**Pressure and the lattice parameter b of AuSi4 (Ccce)**

The target was a lattice parameter b of 9.983 Å, within 0.010 Å, for AuSi4 (Ccce), to be reached by choosing the pressure. The calculations were done with PBEsol in the unnamed plane-wave code. Runs were possible only at 0, 2.5, 5 and 10 GPa.

The search began at 2.5 GPa, which gave 10.054 Å.
The value so far was too high. Since pressure usually shortens the lattice parameters, the next run used 10 GPa, which gave 9.860 Å.
A straight line through the last two runs reached the target at about 5.2 GPa. The nearest available setting was 5 GPa, which gave 9.981 Å.
This met the target: at 5 GPa the value was 9.981 Å, after three runs in all.